Search among films with (001) faces for a given ionisation energy

One candidate at a time, PBE0@PBE calculations in GPAW give the ionisation energy of 12 films with (001) faces, until one reaches 7.352 eV within 0.100 eV. The calculations use structures relaxed with PBE. Earlier calculations provide the band gaps below for the candidates.

| candidate | crystal structure | film | band gap (eV) |
|---|---|---|---|
| SnS2(001) | Fd-3m | 13.2 Å | 2.413 |
| TlCl(001) | rock salt | 9.8 Å | 4.510 |
| ZrGeO4(001) | I4_1/a | 8.0 Å | 6.268 |
| YNbO4(001) | P2/c | 8.0 Å | 6.260 |
| Ta3N5(001) | Cmcm | 15.5 Å | 3.038 |
| CdSe2(001) | Pa-3 | 13.5 Å | 2.083 |
| K3BrCl2(001) | Immm | 20.7 Å | 6.203 |
| KIO4(001) | I4_1/a | 6.5 Å | 5.492 |
| SrS(001) | – | 12 Å, Sr at the surface | 4.340 |
| Ge3SeO5(001) | – | 11 Å, Se at the surface | 3.120 |
| SiGe6(001) | C2/m | 9.2 Å, H-capped | 2.011 |
| Na3PSe4(001) | P-42_1c | 11.2 Å | 3.206 |

For films with (001) faces, earlier results show band gaps and ionisation energies rising together in most cases, and the choice of candidates follows this.

First, Na3PSe4(001) is calculated: 6.491 eV. Since the value falls short of the target, TlCl(001) follows, with a larger band gap (4.510 eV) and a result of 6.664 eV. The value is below the target. A candidate with a larger band gap, KIO4(001) at 5.492 eV, gives 9.491 eV. Of the values computed in three runs, the one for TlCl(001) (6.664 eV) came closest. By those results and the search rule, the wanted crystal should have a band gap between 4.510 eV and 5.492 eV. No untried candidate falls there, so the search ends without a result.